The question was which of 11 point defects in crystals that contain titanium had a substitution energy of 1.88 eV, within 0.10 eV. The substitution energy was calculated for one candidate at a time with r2SCAN in the unnamed code. The distance to the site's neighbours of each candidate, known from earlier calculations, was as follows.

```
candidate,crystal structure,defect,mean distance to neighbours (Å)
BaSr2Ti3O9,P-3m1,"V-doped, cell of 45 atoms",1.9323
TiAlCu2,Heusler,"Zn-doped, cell of 32 atoms",2.5898
TiTaC2,R-3m,"Zr-doped, cell of 32 atoms",2.2663
Ti3C2F,P-4m2,"P-doped, cell of 24 atoms",2.3906
Ti2GaN,P6_3/mmc,"Sn-doped, cell of 32 atoms",2.9164
TiO2,I4_1/amd,"Bi-doped, cell of 30 atoms",2.1546
Ti4TaAl2C3,R3m,"Cl-doped, cell of 40 atoms",2.2903
Ti2O,CdI2 type,"F-doped, cell of 27 atoms",2.2254
TiNbAl2Ru4,R-3m,"Ta-doped, cell of 32 atoms",2.6433
HfTi7N4,Amm2,"S-doped, cell of 24 atoms",2.2740
Ti4Co4SbAs3,P-43m,"Ta-doped, cell of 24 atoms",2.4533
```

Among point defects in crystals that contain titanium, a larger distance to the site's neighbours had mostly gone with a lower substitution energy in earlier results. The choice was guided by this.

For the first candidate, Ta-doped Ti4Co4SbAs3, the result was 1.67 eV. The value lay below the target, so P-doped Ti3C2F, with a smaller distance to the site's neighbours (2.3906 Å), followed. It gave -0.30 eV. The result for P-doped Ti3C2F moved away from the target, against the rule of thumb, so the distance to the site's neighbours was not all that counted. A candidate with a smaller distance to the site's neighbours was needed because the result was too low. Bi-doped TiO2, with 2.1546 Å, gave 8.30 eV. From the last two results, a straight line gave a distance to the site's neighbours of about 2.3308 Å for the target. Cl-doped Ti4TaAl2C3, at 2.2903 Å, was the nearest remaining crystal and gave 1.53 eV. Drawing a straight line through the previous two results pointed to a distance to the site's neighbours of about 2.2833 Å. Among those left, S-doped HfTi7N4 (2.2740 Å) was closest. Its result was 1.81 eV. The crystal therefore met the requirement, and the search stopped here.